The aim is to find the biaxial strain in the (001) plane at which Pb2SeS (P4/nmm) has a mean nearest-neighbour distance of 2.9394 Å, within 0.0009 Å. Each run is a PBEsol calculation in Quantum ESPRESSO. A run can be set up at -1, -0.5, 0, +0.5 and +1 %, but not at any other setting.

The first setting is 0 %, and it gives 2.9517 Å. So far the result is too high. It is known that stretching a crystal usually moves its atoms apart. This points to −0.5 % as the next setting, which gives 2.9480 Å. That step went the right way, though not far enough. A run at −1 %, further in the same direction, gives 2.9395 Å. This is within the tolerance. The search is complete.